# Finding the share of Mg replaced by Zn that gives MgO (rock salt) a target band gap

The task is to find the share of Mg replaced by Zn that gives MgO (rock salt) a band gap of 4.380 eV, to within 0.200 eV. The runs use PBE in VASP 6.6.1. Calculations are available only at the following settings: 0, 25, 50, 75 and 100 %.

The first run, at 50 %, gives 1.433 eV. Since the result is too low and one run cannot tell the direction, a second run follows at 25 %. It gives 2.119 eV.

Moving further in the same direction, to 0 %, gives 4.490 eV. Here the result meets the tolerance, and the search ends.